Using MACE-MPA-0 in MACE 0.3.16, I searched for the biaxial strain in the (001) plane that brings the volume per atom of Ni3Cu3Sn2 (Amm2) to 13.96 Å³, within 0.03 Å³. The available settings are 0, +1.2, +2.4 and +3.6 %. No runs are possible between or beyond these values.

The first run, at 0 %, gave 13.63 Å³. At this point the result was too low. It is known that stretching a crystal usually gives it more volume, and that told me which side to search on. The next setting was +1.2 %, with a result of 13.80 Å³. A linear estimate from the last two runs points to about +2.3 %. I used +2.4 %, the closest available setting, and it gave 13.96 Å³. Since this lies within the tolerance, no further runs were needed. The search took three runs in total.